Using HSE06 in VASP 6.6.1, I compute the band gap of one candidate after another among 12 crystals that contain gallium until one is at 5.15 eV to within 0.20 eV. The formation energy for every candidate is known from previous runs. Here they are:

| candidate | formation energy (eV/atom) |
|---|---|
| AlGaIn3P5 (C222_1) | −0.42 |
| GaIn6As7 (R3) | −0.38 |
| La2AlGaO6 (R-3) | −3.17 |
| AlGaAsP (Pmm2) | −0.58 |
| Ga2TeSeS (Cc) | −0.65 |
| BaAlGaO4 (P6_3) | −2.77 |
| Ga4CdSb4S (R3m) | −0.34 |
| AlGaAg2O4 (P-3m1) | −1.68 |
| Ga2CdSnAs4 (I-42m) | −0.32 |
| AlGa3Te2Se2S2 (P1) | −0.73 |
| GaAgHg2Se2S2 (Fmm2) | −0.43 |
| GaInHgTe4 (I-4) | −0.41 |

For crystals that contain gallium, earlier results suggest that when the formation energy is higher, the band gap is mostly smaller. That guides my next pick. Starting with GaIn6As7, I get a band gap of 0.50 eV. The result is below the target, so I picked La2AlGaO6, with a lower formation energy of −3.17 eV/atom. Result: 5.94 eV. By a straight line through the last two points, the target lies at a formation energy of about −2.76 eV/atom. Of the candidates left, BaAlGaO4 is closest with −2.77 eV/atom. It gives 5.27 eV. Close enough to 5.15 eV. This is the one.